Find, among 8 crystals that contain bromine, one with a minimum direct gap of 1.8 eV within 0.1 eV. Each candidate is calculated in turn with GFN1-xTB in tblite. The table below lists the mean atomic mass of each candidate, known in advance.

| candidate | structure | mean atomic mass (u) |
|---|---|---|
| CuAg3Br4 | R-3m | 88.3 |
| Ag5Br4F | I4/mmm | 87.8 |
| Cu4BrCl3 | P4/mmm | 55.1 |
| AgBr | rock salt | 93.9 |
| Cu2HgBr4 | I-42m | 92.5 |
| Cu5Br4F | I4/mmm | 65.6 |
| Ag3IBr2 | P-3m1 | 101.7 |
| CuBr | wurtzite | 71.7 |

Guide: in earlier results for crystals that contain bromine, the minimum direct gap is mostly larger where the mean atomic mass is higher. We start with Cu5Br4F: 0.8 eV. This is too low, so a crystal with a higher mean atomic mass comes next: Ag5Br4F, with a mean atomic mass of 87.8 u. It gives 1.8 eV. This is the crystal sought, found after two runs.